# Ba2ZrTiO6 (Fm-3m): locating a target minimum direct gap as a function of pressure

This search addresses the pressure at which Ba2ZrTiO6 (Fm-3m) attains a minimum direct gap of 4.92 eV (tolerance 0.02 eV), using VASP at the r2SCAN0 level. Structural relaxation was performed separately, using PBE, before the properties were computed. The search was confined to the discrete settings 0, 5, 10 and 20 GPa.

An initial run at 0 GPa yields 4.85 eV. The value from the first run at an extreme setting was found to be too low, which left settings on one side only. 5 GPa was taken next and gave 4.96 eV. No setting meets the tolerance. The neighbouring settings 0 GPa and 5 GPa give results either side of the target of 4.92 eV, but neither lies close enough. The nearer is 5 GPa, with 4.96 eV, and a straight line between the two results reaches 4.92 eV at about 3.2 GPa.